**Finding the strain along [11-20] under uniaxial stress at which Al2AsP (P3m1) reaches a given band gap**

Which strain along [11-20] under uniaxial stress gives Al2AsP (P3m1) a band gap of 1.834 eV, within 0.005 eV? Runs with HSEsol in VASP settle the question. The geometries used here had been relaxed with LDA. Calculations are available only at the following settings: 0, +0.5, +1 and +1.5 %.

Starting at 0 %, the value comes out as 1.897 eV.

A value that is too high at an extreme setting leaves one direction open. The search moves to +1 %, which gives 1.831 eV.

The target of 1.834 eV is thus met within the tolerance, and the search stops here.

By interpolation, the setting for exactly 1.834 eV is about +0.955 %.